Finding the strain along [0001] under uniaxial stress that gives NbB2 (P6/mmm) a wanted Fermi velocity

For NbB2 (P6/mmm), we look for the strain along [0001] under uniaxial stress that brings the Fermi velocity to 8.261 ×10⁵ m/s, within 0.009 ×10⁵ m/s. Each setting is calculated with PBEsol, using VASP 6.6.1. Possible runs are restricted to the settings -2, -1, 0, +1 and +2 %.

A first calculation at 0 % gives 8.287 ×10⁵ m/s. Too high. One run alone does not tell which way to move, so a second run follows at +2 %, giving 8.213 ×10⁵ m/s. A straight line through the last two runs reaches the target at about +0.7 %. The nearest available setting is +1 %, which gives 8.265 ×10⁵ m/s. Since this lies within the tolerance, the setting is accepted and the search ends.